## Finding a target band gap among crystals that contain tantalum

The task: find, among 12 crystals that contain tantalum, one with a band gap of 5.1 eV, to within 0.2 eV. Each candidate is calculated separately with mTASK in VASP 6.6.1. Before these calculations, the structures had been relaxed with r2SCAN. Known in advance: the mean atomic mass of each candidate. Here it is:

```
candidate          mean atomic mass (u)
Ta3NbO10 (P1)                        57
Li2TaBiO6 (R3)                       50
LiTaO2 (P6_3/mmc)                    55
TaVNi4 (Pmmn)                        78
LiTa2AgO6 (R3)                       57
LiTa2AgSe6 (R3)                      95
LiTa2AgS6 (R3)                       67
Ba2TaAlO6 (Fm-3m)                    58
Mg2TaAlO6 (Fm-3m)                    35
Ta8Au (I4/mmm)                      183
Sr2TaAlO6 (Fm-3m)                    48
KTaO2 (P6_3/mmc)                     63
```

For crystals that contain tantalum, a higher mean atomic mass mostly means a smaller band gap. We use this to choose the next candidate.

The search begins with TaVNi4, which gives 0.0 eV. This is too low. So the next crystal should have a lower mean atomic mass. We take Mg2TaAlO6, with mean atomic mass 35 u. It gives 5.0 eV. The result is within the tolerance of the target. We have found the crystal.